### Finding the biaxial strain in the (001) plane that gives TiO2 (I4_1/amd) a desired volume per atom

To find out which biaxial strain in the (001) plane gives TiO2 (I4_1/amd) a volume per atom of 11.40 Å³, within 0.01 Å³, we carry out a series of r2SCAN calculations in VASP 6.6.1. Calculations are available only at the following settings: -2, -1, 0, +1 and +2 %.

The search opens with a run at 0 %, which gives 11.46 Å³. With the result too high, we can rely on a simple physical fact: stretching a crystal usually gives it more volume. The setting that this suggests next is -2 %, and it gives 11.34 Å³. From a linear estimate based on the last two runs, the target should be reached near -1.0 %. The closest setting we can use is -1 %, and it yields 11.40 Å³. This is within the tolerance, so the search ends here after three runs.